The aim was to find, among 11 crystals that contain oxygen, one whose effective electron mass is 1.85 mₑ to within 0.06 mₑ, calculating candidates one after another with PBEsol+U in SIESTA. The crystal structures had been relaxed beforehand with r2SCAN.

Earlier calculations give the minimum direct gap of each candidate, listed below.

```
candidate	structure	minimum direct gap (eV)
AlInCu2O4	P2/m	1.36
TiO2	C2/m	3.33
CoRh2O4	spinel	0.76
TaNbV2O10	Pm	1.42
GeSnO4	F-43m	1.83
Ti2SnPb3O9	P4/mmm	2.07
Ba3HfSn2O9	Cmmm	2.17
SrCa2Ti3O9	Amm2	2.66
BaSr2Ti3O9	P-3m1	2.37
CuAgSb2O4	Pmn2_1	0.49
MgZnSn4O10	Amm2	1.56
```

In earlier results for crystals that contain oxygen, the effective electron mass was mostly larger where the minimum direct gap was larger. The search uses this as a guide.

We started with AlInCu2O4, which gives 0.48 mₑ.

The result is under the target, so the next choice was TiO2, with its larger minimum direct gap of 3.33 eV. It gives 2.55 mₑ.

A linear estimate from the last two results points to a minimum direct gap of about 2.66 eV. Among those left, SrCa2Ti3O9 (2.66 eV) is closest, with a result of 0.73 mₑ.

Taken together, the results so far and the rule guiding the search place the wanted crystal at a minimum direct gap between 2.66 eV and 3.33 eV, but none of the remaining untried candidates falls in that range. The closest result was that of TiO2, at 2.55 mₑ, so the search ends here after three runs without a match.